We want the lattice parameter a of ZnTe (zinc blende) to equal 5.6409 Å, within 0.0200 Å. The setting we vary is the share of Te replaced by Se. Each run is a PBEsol calculation in the unnamed plane-wave code. Keep in mind that only a few settings are available. They are 0, 25, 50, 75 and 100 %.

At 25 %, the first calculation yields 5.9605 Å. We are too high. A single run cannot show the right direction. The second run, at 75 %, gives 5.7448 Å. Draw a straight line through the last two runs. It reaches the target at about 99 %. The nearest available setting is 100 %, which gives 5.6338 Å. This result is within the tolerance. No more runs are needed.